Using UPET and PET-MAD-S 1.6, a series of runs was performed on Li2Zn3Te4 (P-43m) to locate the biaxial strain in the (111) plane at which its density equals 4.948 g/cm³ within 0.010 g/cm³. The available settings are limited to -1.6, -0.8, 0, +0.8 and +1.6 %.

The value obtained at 0 %, the starting point, is 5.006 g/cm³. So far the value is too high. It is known that stretching a crystal usually lowers its density. The search therefore continues with +1.6 %, and the result is 4.893 g/cm³. From a linear estimate based on the last two runs, about +0.82 % is expected to give the target. The calculation is therefore run at +0.8 % and returns 4.950 g/cm³. This agrees with the target of 4.948 g/cm³ within the tolerance, and the search ends after three runs.

The table below lists each run described above, in the sequence in which it was performed.

| strain (%) | density (g/cm³) |
|---|---|
| 0 | 5.006 |
| 1.6 | 4.893 |
| 0.8 | 4.950 |